**The mean nearest-neighbour distance of crystals of two elements and the search for a target value**

Which of 9 crystals of two elements has a mean nearest-neighbour distance of 1.8946 Å, within 0.0300 Å? The mean nearest-neighbour distance is calculated with PBEsol in Quantum ESPRESSO, one candidate at a time.

Already available for all candidates is the mean atomic mass:

| candidate | structure | mean atomic mass (u) |
|---|---|---|
| WP2 | C2/m | 82 |
| CuRh | WC type | 83 |
| ZrC | zinc blende | 52 |
| TiNb | CsCl type | 70 |
| V2H | I4_1/amd | 34 |
| LaCo5 | P6/mmm | 72 |
| InPd | WC type | 111 |
| Ta5Ag3 | C2/m | 154 |
| TiPd | Pmma | 77 |

The choice is guided by earlier results for crystals of two elements: a higher mean atomic mass mostly means a larger mean nearest-neighbour distance.

Start with WP2: 2.3775 Å. Above the target, so a lower mean atomic mass is needed: ZrC, at 52 u, gives 2.1842 Å. Too high. Next is V2H, whose mean atomic mass is lower (34 u). Result: 1.7800 Å. No remaining candidate lies in the required mean atomic mass window of 34 u to 52 u, which follows from the results and the rule that guided the search. The search therefore stops here, after three runs. Closest was V2H, at 1.7800 Å.